The maximum atomic spin moment is calculated with PBE in the unnamed code for one candidate at a time, until one of 9 crystals of space group P2_1/c that contain oxygen gives 0.38 μB within 0.08 μB. The table below lists the mean nearest-neighbour distance of every candidate, as obtained in earlier calculations.

| candidate | mean nearest-neighbour distance (Å) |
|---|---|
| TiRuO4 | 1.9862 |
| La2NiSnO6 | 2.1565 |
| TiVO4 | 1.9216 |
| Ba2CoH6O6 | 1.2760 |
| TiTaO4 | 2.0086 |
| LiLa2RuO6 | 2.0712 |
| Gd2LuScO6 | 2.1596 |
| Y2TiNiO6 | 2.0351 |
| La2CoRuO6 | 2.1022 |

Among crystals of space group P2_1/c that contain oxygen, a larger mean nearest-neighbour distance has mostly been found together with a larger maximum atomic spin moment in earlier calculations, and the search is guided accordingly.

Y2TiNiO6 is calculated first, giving 1.53 μB. This is too high, so a crystal with a smaller mean nearest-neighbour distance is taken next: TiRuO4, with 1.9862 Å. It gives 0.37 μB. This crystal is therefore the one that was sought, and the search ends.